Here is how I found the biaxial strain in the (0001) plane at which TiS2 (CdI2 type) has an in-plane stress of -6.286 GPa, to within 0.500 GPa. All runs were done with LDA in SIESTA. The settings open to us are -3, -1.5, +1.5 and +3 %, and no other values can be run.

The first setting was +1.5 %, with a result of 2.549 GPa. Since the value was too high and more stretching needs more tensile stress, the sensible next step was -3 %. It gave -5.944 GPa. Since this lies within the tolerance, the search was complete after two runs.